**TmAgGe (P-62m): biaxial strain in the (0001) plane required for a given mean nearest-neighbour distance**

Objective: a mean nearest-neighbour distance of 2.7703 Å ± 0.0040 Å for TmAgGe (P-62m), reached by adjusting the biaxial strain in the (0001) plane. Method: MACE-MPA-0, run in MACE. No settings other than -4.5, -3, -1.5 and 0 % can be run.

Starting at -4.5 %, the result is 2.7155 Å.

The result so far is too low, and stretching a crystal usually moves its atoms apart. On that basis the search continues with -3 %, which returns 2.7423 Å.

By a linear estimate the target lies at about -1.4 %. The nearest setting, -1.5 %, is run next and gives 2.7691 Å.

The search ends here, since the result is close enough to the target. Total: three runs.